**Crystals of two elements screened for a given elastic constant C12**

Among 11 crystals of two elements, we looked for a crystal with an elastic constant C12 of 69 GPa, within 4 GPa. Each candidate was calculated separately with r2SCAN in the unnamed plane-wave code. For each candidate, the volume per atom was available from previous calculations. These values are listed here.

```
candidate    structure  volume per atom (Å³)
PdIr3       Cu3Au type                14.347
MgO        zinc blende                11.883
Sn5C3            P-43m                20.296
NaAu2           P6/mmm                19.023
AlSb       zinc blende                29.466
CdS           wurtzite                25.401
ThN          rock salt                17.270
AlRh              P3m1                14.355
Lu2C              R-3m                20.557
TaNb2           I4/mmm                18.006
Si5Ge3           P-43m                21.015
```

Earlier results for crystals of two elements showed that those with a larger volume per atom mostly had a lower elastic constant C12, and this guided the choice of candidates. First, Si5Ge3 was calculated, giving an elastic constant C12 of 55 GPa. With the result too low, we chose Sn5C3, whose volume per atom of 20.296 Å³ was smaller. Its calculation gave 69 GPa. This crystal met the requirement, and no further candidates were checked.